### Step by step: screening crystals of three elements for their elastic constant C11

Here we search 10 crystals of three elements for one with an elastic constant C11 of 125.98 GPa, with a tolerance of 8.00 GPa. Each step is a PBE calculation in SIESTA 5.4.2 for a single candidate. From earlier calculations, we already know the mean nearest-neighbour distance of each candidate. They are listed here.

```
candidate          mean nearest-neighbour distance (Å)
Si4SnC5 (I-4m2)                                 1.9432
CuSnP2 (I-42d)                                  2.3667
Mg4SiGe (P4/mmm)                                2.7782
Sc2Te2Se (P-6m2)                                2.8143
Li3AuBr4 (I4/mmm)                               2.7736
Sc3InC (Pm-3m)                                  2.4691
In4As3P (I-42m)                                 2.6397
Li2MgSn (P4/mmm)                                2.9514
Mg3GaN (Pm-3m)                                  2.3444
MgHfO3 (R32)                                    2.0723
```

Earlier results tell us something helpful about crystals of three elements: those with a larger mean nearest-neighbour distance mostly have a lower elastic constant C11. We let this guide the search.

We start with Li3AuBr4. The calculation gives 52.37 GPa. To bring the value up toward the target, we try In4As3P, with a smaller mean nearest-neighbour distance of 2.6397 Å. The result is 73.02 GPa. From a linear estimate through the last two points, the target lay near a mean nearest-neighbour distance of 2.2963 Å. The nearest candidate left was Mg3GaN, with 2.3444 Å. Its result was 126.45 GPa. This lies within the tolerance, so the search ends with this crystal.